Searching crystals that contain magnesium for a target formation energy

Which of 12 crystals that contain magnesium has a formation energy of -2.39 eV/atom, to within 0.09 eV/atom? Calculations with r2SCAN in VASP, one candidate at a time, answer this. From previous calculations, the mean nearest-neighbour distance of each candidate is as follows.

\begin{tabular}{lrr}
\hline
candidate & structure & mean nearest-neighbour distance (Å) \\
\hline
Mg14AlSb & P-6m2 & 3.09 \\
Mg3Cd3Te5Se & P3m1 & 2.76 \\
MgGaIn2 & I-4m2 & 3.12 \\
MgZn2Se3 & Imm2 & 2.47 \\
Mg2ZnCd3O6 & Cm & 2.03 \\
BaMgC2O6 & R-3m & 1.53 \\
MgAuF3 & cubic perovskite & 2.12 \\
Mg3Al2S6 & R3 & 2.29 \\
MgCo6Si6 & P6/mmm & 2.34 \\
MgBeCd2Te4 & P3m1 & 2.68 \\
Mg2HgSe2S & Cmc2\_1 & 2.51 \\
MgAgSb & half-Heusler & 2.82 \\
\hline
\end{tabular}

Previous results for crystals that contain magnesium point to a trend: a larger mean nearest-neighbour distance mostly comes with a higher formation energy. The search follows this trend. The first candidate is Mg2HgSe2S, and its formation energy comes out as -1.08 eV/atom. This is above the target, so we move to a crystal with a smaller mean nearest-neighbour distance, namely Mg2ZnCd3O6 (2.03 Å), which gives -1.82 eV/atom. The last two results, taken on a straight line, reach the target at a mean nearest-neighbour distance of approximately 1.66 Å. The candidate closest to this value is BaMgC2O6 (1.53 Å), for which the result is -2.36 eV/atom. This is the crystal in question, found after three runs.